The effective hole mass of crystals of space group P3m1 and a search for a target value

The task is to find, among 14 crystals of space group P3m1, a crystal with an effective hole mass of 0.24 mₑ. The tolerance is 0.04 mₑ. The calculations use r2SCAN+rVV10 in VASP, one candidate at a time. The structures used here were not relaxed with the same method. Their relaxation had been done with r2SCAN. For each candidate, earlier calculations provide the minimum direct gap. The table collects these values.

```
candidate,minimum direct gap (eV)
ZnCd2HgTe4,0.634
Zn3Cd3Te5Se,0.715
ZnCdSeS,1.239
MgZn7Se2S6,2.116
Al3B5N8,5.825
HfSi3C4,1.587
Al3Ga5N8,2.996
ZrHfGeO6,2.719
Zr2HfPb3O9,3.465
Al2In6AsP7,1.421
AlGa5Sb6,0.478
MgZnSeS,2.327
Zr2HfPb3S9,1.228
ZnCd2HgSe4,0.495
```

For crystals of space group P3m1, earlier results link minimum direct gap and effective hole mass. When the minimum direct gap is larger, the effective hole mass is mostly larger as well. This guides the search.

First, ZnCd2HgTe4 is calculated. Its effective hole mass is 0.15 mₑ. Since the result is too low, the next candidate has a larger minimum direct gap. It is Zn3Cd3Te5Se, whose minimum direct gap is 0.715 eV. The calculation gives 0.28 mₑ. This crystal meets the target within the tolerance. No further candidates are needed.